Target: volume per atom of ScAl2InO6 (P-3m1) equal to 10.587 Å³ (tolerance 0.020 Å³). Varied: pressure. Method: PBEsol, SIESTA 5.4.2. The data set contains runs at 0, 3, 6 and 9 GPa and at no other settings.

Run 1: 0 GPa, result 10.737 Å³. 6 GPa is chosen next. The value so far is too high, and pressure lowers the volume per atom. The run with 6 GPa gives 10.434 Å³. Fitting a straight line to the last two results puts the target near 3.0 GPa. The run at 3 GPa, the closest available setting, gives 10.579 Å³. That lies within the tolerance, so no further runs are made.